# On finding a specified minimum direct gap among crystals of space group I-4m2

Calculations with HSEsol in VASP 6.6.1 are used to find, among 11 crystals of space group I-4m2, one with a minimum direct gap of 5.3 eV within 0.2 eV. Each calculation treats a single candidate. Before these calculations, the structures were relaxed with r2SCAN. The candidates are listed below with their mean atomic mass, which is known beforehand.

```
candidate    mean atomic mass (u)
Sc2GeTe2Se2                    82
SiGe4                          64
NbAlSi2O8                      25
AlIn2Sb2As                     96
YNbSi2O8                       30
ScNbSi2O8                      27
Mg3Hg2Se5                      87
Sc2GeTe4                       96
Zn4CdO5                        45
Mg4CdO5                        29
LaNbSi2O8                      35
```

Among crystals of space group I-4m2, a higher mean atomic mass has mostly gone with a smaller minimum direct gap in earlier results, and the choice is made accordingly.

The search begins with AlIn2Sb2As. Its minimum direct gap is 0.7 eV. The value lies below the target. Choosing a lower mean atomic mass, the next candidate is NbAlSi2O8 at 25 u, giving 5.2 eV. The crystal sought has thereby been found, after two runs in total.